We looked among 12 crystals of space group C2/m for one whose minimum direct gap came to 0.981 eV, within 0.100 eV, calculating one candidate after another with HSE06@PBE in GPAW. All crystal structures had been relaxed beforehand using rev-vdW-DF2.

For each candidate, the mean atomic mass was known beforehand:

```
candidate   mean atomic mass (u)
GeSnBi4Te8                146.29
Sn2H2Se                    63.68
Mg3GeO4                    26.19
WMoTe4                    131.70
AlB3N4                     14.43
CdSnI4                    123.12
GePSe3                     68.10
BiI                       167.94
Sn2OF2                     58.28
WMoTe3Se                  123.59
SnPS3                      49.17
PtSnSe3S                   97.13
```

Previous calculations on crystals of space group C2/m had shown a tendency for the minimum direct gap to be smaller when the mean atomic mass was higher. That tendency guided which candidate came next.

1. The search began with GePSe3, which gave 1.452 eV.
2. With the result too high, the next pick was PtSnSe3S, whose mean atomic mass was higher at 97.13 u. It gave 1.309 eV.
3. A straight line through the last two results put the target at a mean atomic mass of about 163.72 u. Of the remaining candidates, BiI came nearest, with 167.94 u, and it gave 0.958 eV.

With that result, the search had found its crystal after three runs.